The question here is which of 9 films with (010) faces has an electron affinity of 4.091 eV, within 0.080 eV. The electron affinity is calculated with PBE in GPAW, one candidate at a time. We already have the band gap of every candidate from earlier calculations. These values are:

<table>
<tr><th>candidate</th><th>crystal structure</th><th>film</th><th>band gap (eV)</th></tr>
<tr><td>SiGeN2O(010)</td><td>Cc</td><td>8.5 Å</td><td>2.253</td></tr>
<tr><td>Pb5Se2S3(010)</td><td>Immm</td><td>9.2 Å</td><td>0.866</td></tr>
<tr><td>Cd2SnO4(010)</td><td>Pbam</td><td>15.2 Å</td><td>0.495</td></tr>
<tr><td>Ti2N2O(010)</td><td>Cmc2_1</td><td>12.1 Å</td><td>1.905</td></tr>
<tr><td>Si2Ge(010)</td><td>Imm2</td><td>17.7 Å, H-capped</td><td>0.792</td></tr>
<tr><td>AgBiS(010)</td><td>Pnma</td><td>4.4 Å</td><td>0.485</td></tr>
<tr><td>HfO2(010)</td><td>P2_1/c</td><td>7.8 Å</td><td>1.857</td></tr>
<tr><td>Si4GeSn(010)</td><td>Imm2</td><td>8.1 Å, H-capped</td><td>0.894</td></tr>
<tr><td>Si3GeC4(010)</td><td>Cm</td><td>7.1 Å</td><td>0.337</td></tr>
</table>

We rely on a trend seen in earlier results for films with (010) faces. Those with a larger band gap mostly have a smaller electron affinity.

1. The search begins with Si4GeSn(010), and the result is 3.618 eV.
2. Since the value falls short of the target, Cd2SnO4(010) was taken next because of its smaller band gap of 0.495 eV. The result is 5.370 eV.
3. A straight line through the two latest results meets the target at a band gap of about 0.786 eV, so the next candidate is Si2Ge(010), at 0.792 eV. It yields 3.740 eV.

The search ends here without a match. Judging by the results so far and the rule that guided the search, the crystal we are looking for should have a band gap between 0.495 eV and 0.792 eV, but none of the candidates not yet computed falls in that range. The closest result came from Si2Ge(010), at 3.740 eV.